Using GLLB-SC in GPAW, runs at several settings of the shear strain between [001] and [010] are made until the band gap of GeSnS2 (Pmn2_1) lies within 0.008 eV of 1.306 eV. The geometries were taken from an earlier relaxation with rev-vdW-DF2. The available settings are limited to 0, +1.5, +3 and +4.5 %.

At 0 %, the first run yields 1.471 eV.

The value from the first run, at the end of the range, is too high. The search therefore continues on the one remaining side with +1.5 %, which yields 1.459 eV.

This step was in the right direction but too short. Continuing to +3 % gives 1.432 eV.

The target is not yet reached in this direction. At +4.5 %, further on, the value is 1.305 eV.

With this result inside the tolerance, the search is complete after four runs.

The complete sequence of runs described above is given in the following table.

```
strain (%)	band gap (eV)
0	1.471
1.5	1.459
3	1.432
4.5	1.305
```